Among 11 films with (111) faces, the goal is a surface energy of 1.8 J/m², within 0.1 J/m². Candidates are calculated individually with PBEsol using VASP 6.6.1. Earlier calculations give the mean nearest-neighbour distance for every candidate, listed below.

| candidate | crystal structure | film | mean nearest-neighbour distance (Å) |
|---|---|---|---|
| MgZr3(111) | Cu3Au type | 10.2 Å | 2.9990 |
| Ni3Si(111) | Cu3Au type | 6.0 Å | 2.4238 |
| Ni3Ge(111) | Cu3Au type | 6.1 Å | 2.4597 |
| Cu(111) | fcc | 12.4 Å | 2.5124 |
| PdSb2(111) | Pa-3 | 3.7 Å | 2.7802 |
| Ru3Sb(111) | Cu3Au type | 9.0 Å | 2.6482 |
| LiGa3(111) | Cu3Au type | 9.3 Å | 2.7898 |
| LiZn(111) | Fd-3m | 7.0 Å | 2.5407 |
| LuIn3(111) | Cu3Au type | 7.8 Å | 3.1415 |
| MnPt3(111) | Cu3Au type | 6.7 Å | 2.7101 |
| HgPt3(111) | Cu3Au type | 9.2 Å | 2.7720 |

To choose the next candidate, it helps that for films with (111) faces a larger mean nearest-neighbour distance has mostly gone with a lower surface energy in earlier results. I started with HgPt3(111), whose surface energy comes out as 1.3 J/m². That is too low, so the next candidate should have a smaller mean nearest-neighbour distance: LiZn(111), with 2.5407 Å. It gives 0.9 J/m². LiZn(111) does not follow the rule of thumb: its result is further from the target. So other factors besides the mean nearest-neighbour distance play a role. Since the result is too low, I moved to a crystal with a smaller mean nearest-neighbour distance, namely Ni3Si(111) (2.4238 Å), which gives 2.2 J/m². The linear estimate from the last two results is a mean nearest-neighbour distance of roughly 2.4598 Å. Ni3Ge(111), with 2.4597 Å, is the closest of those left, and its result is 1.9 J/m². This crystal matches the target within tolerance, which ends the search.